### Crystals of space group P6_3/mmc screened for a wanted minimum optical phonon frequency

Which of 10 crystals of space group P6_3/mmc has a minimum optical phonon frequency of 25.34 cm⁻¹, within 0.60 cm⁻¹? We calculated the minimum optical phonon frequency with r2SCAN+rVV10 in the unnamed code, one candidate at a time. The table gives the mean atomic mass, known beforehand for all candidates.

| candidate | mean atomic mass (u) |
|---|---|
| HfSe2 | 112.14 |
| TaB2 | 67.52 |
| VSe2 | 69.63 |
| MoSe2 | 84.63 |
| InCuO2 | 52.59 |
| VTe2 | 102.05 |
| MoTe2 | 117.05 |
| VS2 | 38.35 |
| MoS2 | 53.36 |
| ReTe2 | 147.14 |

The choice of candidates followed a trend from earlier results for crystals of space group P6_3/mmc. In these, the minimum optical phonon frequency mostly falls as the mean atomic mass rises.

The first candidate is TaB2. Its minimum optical phonon frequency is 93.67 cm⁻¹. To lower the result, we chose ReTe2, whose mean atomic mass is higher (147.14 u). This gives 21.42 cm⁻¹. The result falls short of the target. HfSe2, with its lower mean atomic mass of 112.14 u, gives 16.85 cm⁻¹. The result for HfSe2 runs against the expected trend. So the mean atomic mass does not fully determine the outcome. To raise the result, we chose VTe2, whose mean atomic mass is lower (102.05 u). This gives 21.44 cm⁻¹. A straight line through the last two results points to a mean atomic mass near 93.48 u. The nearest candidate left is MoSe2 (84.63 u), and it gives 24.93 cm⁻¹. Its value matches 25.34 cm⁻¹ within the tolerance, so this crystal is the one we looked for.